### Screening of crystals that contain indium for a chosen volume per atom

The question is which of 10 crystals that contain indium has a volume per atom of 25.437 Å³, within 0.100 Å³. The volume per atom is calculated with GFN1-xTB in tblite, one candidate at a time. The table lists the known mean atomic mass of each candidate.

\begin{tabular}{lrr}
\hline
candidate & structure & mean atomic mass (u) \\
\hline
Sc2Ga5InN8 & P-42m & 41.59 \\
In7As3P3N & Imm2 & 81.10 \\
AlIn3P4 & P3m1 & 61.92 \\
AlGa3In4P8 & P3m1 & 58.95 \\
Al2GaIn4P7 & R3m & 57.13 \\
GaIn6As6P & R3m & 88.51 \\
Ga3InP4 & Cm & 55.99 \\
Al3GaInAs5 & Imm2 & 64.01 \\
Al2InP3 & Cmc2\_1 & 43.62 \\
Al2GaInAsP3 & Cm & 50.79 \\
\hline
\end{tabular}

Earlier results cover crystals that contain indium. Within this group, the volume per atom is mostly larger when the mean atomic mass is higher. This trend guides the next choice. Run 1: Al2InP3. Result: 22.952 Å³. The last result is too low. A crystal with a higher mean atomic mass is next. This is Al2GaInAsP3, with a mean atomic mass of 50.79 u. It gives 22.686 Å³. The result for Al2GaInAsP3 moved away from the target. This goes against the rule of thumb. The mean atomic mass is not all that counts. Since the value is too low, AlIn3P4 follows. Its mean atomic mass of 61.92 u is higher. The calculation gives 25.168 Å³. The target should lie near a mean atomic mass of 63.13 u, by a straight line through the last two results. Al3GaInAs5 has 64.01 u, the nearest value left. The calculation gives 22.903 Å³. Against expectation, Al3GaInAs5 moved the result away from the target. The mean atomic mass does not explain everything. Since the value is too low, In7As3P3N follows. Its mean atomic mass of 81.10 u is higher. The calculation gives 25.423 Å³. This is the crystal looked for. The search concludes.